The task is to find the share of Mg replaced by Cd at which the effective electron mass of Mg4SiSnO8 (F-43m) reaches 0.30 mₑ, within 0.01 mₑ. Each run is a PBEsol calculation in the unnamed code. Calculations can be performed at 0, 25, 50, 75 and 100 % only.

The first run, at 0 %, gives 0.33 mₑ. With the first run at an end of the range and its value too high, only one direction is left to explore. The workflow continues with 25 %: 0.29 mₑ. The result matches the target 0.30 mₑ within the tolerance, so no further runs are needed. Interpolation between the runs places the exact value of 0.30 mₑ at about 18.8 %.